The aim is to find which of 14 mercury-doped crystals has a substitution energy of 3.4 eV, within 0.1 eV. The substitution energy is calculated with r2SCAN in VASP 6.6.1, one candidate at a time. Earlier calculations give the change in volume per atom of each candidate, listed below.

| candidate | crystal structure | defect | change in volume (%) |
|---|---|---|---|
| AlB2 | P6/mmm | Hg-doped, cell of 24 atoms | 5.9 |
| AlGa3SbAs3 | Amm2 | Hg-doped, cell of 32 atoms | 1.1 |
| InSb | Cmcm | Hg-doped, cell of 24 atoms | 0.2 |
| AlCdAsSe | R3m | Hg-doped, cell of 28 atoms | 1.7 |
| Al6InSb7 | R3m | Hg-doped, cell of 56 atoms | -0.2 |
| NaInSe2 | R-3m | Hg-doped, cell of 28 atoms | 0.3 |
| Ga5InN6 | P3m1 | Hg-doped, cell of 36 atoms | 2.1 |
| TiZnO3 | R-3 | Hg-doped, cell of 40 atoms | 2.4 |
| GaSb | zinc blende | Hg-doped, cell of 32 atoms | 0.9 |
| InAgSe2 | I-42d | Hg-doped, cell of 40 atoms | -0.2 |
| InAgS2 | I-42d | Hg-doped, cell of 32 atoms | 1.6 |
| CdSe | zinc blende | Hg-doped, cell of 32 atoms | 0.2 |
| Ti2NbAl9 | C2/m | Hg-doped, cell of 24 atoms | 1.9 |
| TiAl6Mo | P4/mmm | Hg-doped, cell of 32 atoms | 1.4 |

The choice is guided by earlier results for mercury-doped crystals: where the change in volume per atom is larger, the substitution energy is mostly higher as well. First, Hg-doped TiAl6Mo is calculated: 1.3 eV. This is too low, so a crystal with a larger change in volume per atom is next: Hg-doped TiZnO3, at 2.4 %. It gives 3.4 eV. With the target of 3.4 eV met within tolerance, this crystal ends the search. In total, two runs were made.